Matching a target mean nearest-neighbour distance among crystals that contain tantalum

The task is to find, among 10 crystals that contain tantalum, one with a mean nearest-neighbour distance of 1.9435 Å ± 0.0300 Å. Candidates are calculated one by one with BEEF-vdW in VASP.

Known beforehand is the mean atomic mass of every candidate:

```
candidate         mean atomic mass (u)
TaNbVN3 (P-6)                       61
Ta2O5 (C2/c)                        63
Y2TaN3O (Immm)                      60
Sc2TaN3O (Immm)                     47
KTaO3 (R-3)                         54
Ta5Pt2W (P-4m2)                    185
Ta3VC4 (Pm-3m)                      80
La2TaN3O (Immm)                     74
Hf2TaC3 (I4/mmm)                    96
HfTa3Si2 (Fmm2)                    130
```

Among crystals that contain tantalum, those with a higher mean atomic mass mostly have a larger mean nearest-neighbour distance. Earlier results show this. The search uses it.

The search starts with La2TaN3O, whose mean nearest-neighbour distance is 2.1569 Å. The value is too high. So the next pick is Sc2TaN3O, whose mean atomic mass is lower, at 47 u. It gives 1.9553 Å. This crystal meets the target of 1.9435 Å. The search stops here.